## Finding the share of Ta replaced by Zr that gives TaC (rock salt) a chosen longitudinal speed of sound

We want to know at which share of Ta replaced by Zr the longitudinal speed of sound of TaC (rock salt) reaches 7.355 km/s, within 0.060 km/s. We answer this with PBEsol calculations in VASP 6.6.1. Runs are available at 25, 50, 75 and 100 % and at no other settings.

A first calculation at 100 % returns 8.307 km/s.

With the first run at a limit of the range and its value too high, the remaining choices all lie on one side. The run at 75 % yields 7.778 km/s.

Fitting a straight line through the last two runs, we expect the target near 55 %. The closest setting available is 50 %, and there the result is 7.353 km/s.

With this result inside the tolerance, we stop after three runs.

Each of the runs above appears in the table below, in the order it was made.

```json
[
  {"share replaced (%)": 100, "longitudinal speed of sound (km/s)": 8.307},
  {"share replaced (%)": 75, "longitudinal speed of sound (km/s)": 7.778},
  {"share replaced (%)": 50, "longitudinal speed of sound (km/s)": 7.353}
]
```